At which biaxial strain in the (001) plane does the in-plane stress of Mo5B6 (Cmmm) come to -17.90 GPa, within 2.00 GPa? Calculations with PBEsol in the unnamed plane-wave code are used to answer this. Results can be obtained for -3, -1.5, +1.5 and +3 %, and for no setting in between or beyond.

The initial run is at -1.5 %. It gives -9.03 GPa. The value so far is too high. Since more stretching needs more tensile stress, the next setting is -3 %, which gives -16.94 GPa. This is within the tolerance, and the search ends here.